Which biaxial strain in the (010) plane brings the in-plane stress of Cd3TeO6 (P2_1/c) to −3.27 GPa, within 0.60 GPa, can be answered with PBEsol calculations in VASP, and that is what was done here. Only -3, -1.5, +1.5 and +3 % are available as settings for the runs.

A first calculation at −3 % comes out at −6.30 GPa. The value so far is too low, and since more stretching needs more tensile stress, the next setting to try is −1.5 %, which gives −3.00 GPa. That meets the target: at −1.5 % the value is −3.00 GPa, after two runs in total.